Screening crystals of space group P6_3/mmc by transverse speed of sound

Here the target is a transverse speed of sound of 3.8 km/s, within 0.1 km/s. There are 13 crystals of space group P6_3/mmc to choose from. We work through them one at a time with MACE-MPA-0 in MACE.

Earlier calculations give the mean nearest-neighbour distance of each candidate. They are listed below.

```
candidate  mean nearest-neighbour distance (Å)
Ta2Ga                                   2.6969
ScInO3                                  2.0998
LuTaN2                                  2.2469
LuAl3                                   2.8204
BaAuBi                                  3.1448
RbF                                     2.7386
Cr2AlGe                                 2.5853
Nb2RuC                                  2.3414
V3AlC2                                  2.1323
GdZnTl                                  2.9311
GaCuO2                                  1.9090
AlCuO2                                  1.8884
InCuO2                                  1.9466
```

For crystals of space group P6_3/mmc, earlier results link mean nearest-neighbour distance and transverse speed of sound. Where the mean nearest-neighbour distance is larger, the transverse speed of sound is mostly lower. That steers the search.

InCuO2 comes first. Its transverse speed of sound is 2.3 km/s. Too low. The next candidate should have a smaller mean nearest-neighbour distance. We take AlCuO2 (1.8884 Å), which gives 3.9 km/s. The search ends here. This crystal is the one.